To determine the strain along a shortest lattice vector under uniaxial stress that gives InSnBiTe4 (single layer) a band gap of 0.72 eV (within 0.01 eV), I performed calculations with HSEsol in VASP. Calculations are available only at the following settings: 0, +1, +2 and +3 %.

I started the search at +3 %, where the value comes out as 0.76 eV. I began at one end of the range of settings, and the result there was too high. All remaining candidates lie on the opposite side, so the second run uses +1 %. It gives 0.68 eV.

The straight line through the previous two results meets the target near +2.0 %. I chose +2 % as the closest setting and obtained 0.72 eV. This meets the target of 0.72 eV within the tolerance, which concludes the search.

I summarise the runs of this section in the table below, keeping the order in which they were done.

```
strain (%)  band gap (eV)
3                    0.76
1                    0.68
2                    0.72
```